## A target band gap among crystals of space group R3 that contain oxygen

Target: a band gap of 5.33 eV, within 0.10 eV, among 9 crystals of space group R3 that contain oxygen. Candidates are computed one by one using LAK in VASP 6.6.1. The geometries come from an earlier LDA relaxation.

Each candidate with its known mean atomic mass:

```
candidate	mean atomic mass (u)
Sc2AlInO6	33
Mg2GeSnO6	34
TiMn2SnO6	37
AlIn3O6	47
ScIn3O6	49
SrSc2TiO6	32
HfTiMn2O6	43
Li2NbBiO6	41
Li7TaO6	23
```

The choice is guided by earlier results for crystals of space group R3 that contain oxygen: where the mean atomic mass is higher, the band gap is mostly smaller.

We start with Li2NbBiO6, which gives 2.14 eV. Below the target, hence Li7TaO6 next, whose mean atomic mass of 23 u is lower. Result: 5.28 eV. This lies close enough to the target of 5.33 eV, which makes this crystal the answer.